At which pressure does the lattice parameter c of CoSe (NiAs type) equal 5.2835 Å, within 0.0050 Å? The question is answered by r2SCAN calculations in GPAW 26.7.0. The setting can take only the values 0, 2, 4 and 8 GPa, and no others are available for calculation.

The initial run is made at 0 GPa and gives 5.3388 Å.

At this stage the result was too high. It is known that pressure usually shortens the lattice parameters. Accordingly, the search moved to 2 GPa, where the calculated value was 5.3103 Å.

A straight line through the last two runs reaches the target at about 3.9 GPa. The nearest available setting, 4 GPa, gives 5.2837 Å.

This result lies within the tolerance, and the search ended.